Which of 16 crystals of three elements has a mean nearest-neighbour distance of 2.60 Å, within 0.03 Å? The mean nearest-neighbour distance was calculated for one candidate at a time with SevenNet-0 in SevenNet. Each candidate is listed below together with its known mean atomic mass.

```
candidate,structure,mean atomic mass (u)
Ni2AuSi,Heusler,85.6
InAu4Pd7,P-43m,137.3
Zr4C3O,R-3m,52.1
BaSrO4,C2/m,48.2
Sc5In2N7,C2/m,39.5
Ni3PtSi4,Pm,60.4
HfTiO4,P-4m2,48.4
Mn3PdN,Pm-3m,57.0
Hg4SeS3,P-43m,122.2
Hg2AsF,P3m1,123.8
HfTiO4,I4_1/a,48.4
Al4NiAg3,R-3m,61.3
Sr2Ir3O8,R-3m,67.7
Co4SiGe,Pmn2_1,56.1
PdPtS2,P-3m1,91.4
TaCo2Mo,Pmmm,98.7
```

Earlier results for crystals of three elements show that those with a higher mean atomic mass mostly have a larger mean nearest-neighbour distance. This tendency guides the choice of the next candidate.

A first calculation on Co4SiGe yields 2.34 Å.

As the result falls short of the target, the search moves to a higher mean atomic mass. The next candidate, Ni2AuSi (85.6 u), yields 2.55 Å.

Linear estimate from the last two points: target at a mean atomic mass of about 92.6 u. Closest remaining candidate: PdPtS2, at 91.4 u. Result: 2.53 Å.

Contrary to the rule of thumb, the result for PdPtS2 moved away from the target, so the mean atomic mass is evidently not the only factor. The search continues. To raise the result, a candidate with a higher mean atomic mass is needed. TaCo2Mo, at 98.7 u, gives 2.61 Å.

TaCo2Mo meets the target with 2.61 Å.